Calculations with HSE06 in PySCF 2.15.1, one candidate at a time, are used to find which of 9 crystals with the zinc-blende structure has a band gap of 3.61 eV, allowing 0.10 eV. The crystal structures used here had previously been brought to equilibrium with PBE.

The table below lists the mean atomic mass of each candidate, which is already known.

```
candidate  mean atomic mass (u)
InAs                      94.87
CdSe                      95.69
AlSb                      74.37
InSb                     118.29
GaP                       50.35
ScN                       29.48
CdTe                     120.00
CdS                       72.23
BN                        12.41
```

For crystals with the zinc-blende structure, previous calculations show that those with a higher mean atomic mass usually have a smaller band gap, and the search makes use of this trend.

For CdSe, the first crystal tried, the result is 1.09 eV. The value lies below the target. A lower mean atomic mass is needed, and GaP, with 50.35 u, gives 2.30 eV. The result falls short, which calls for a crystal with a lower mean atomic mass. The choice falls on ScN, at 29.48 u, and the calculation gives 3.62 eV. This result is close enough to the target of 3.61 eV, which makes this crystal the one sought.